Search over pressure for a target minimum direct gap in MgZnO2 (P-4m2)

Sought here is the pressure at which MgZnO2 (P-4m2) attains a minimum direct gap of 2.09 eV, within 0.01 eV, as calculated with PBEsol in Quantum ESPRESSO. For this search, the permitted settings are 0, 4, 8 and 12 GPa and no others.

The search begins at 0 GPa, which gives 1.91 eV. A value that is too low, from a first run at an extreme setting, leaves settings on one side only. Next in line was 4 GPa, which gave 2.00 eV. From a linear estimate through the last two runs, the target lies at about 8.0 GPa. The closest setting, 8 GPa, gives 2.09 eV. That is close enough to 2.09 eV, so the search stops after three runs.

The table below gives every run in the order of execution.

| pressure (GPa) | minimum direct gap (eV) |
|---|---|
| 0 | 1.91 |
| 4 | 2.00 |
| 8 | 2.09 |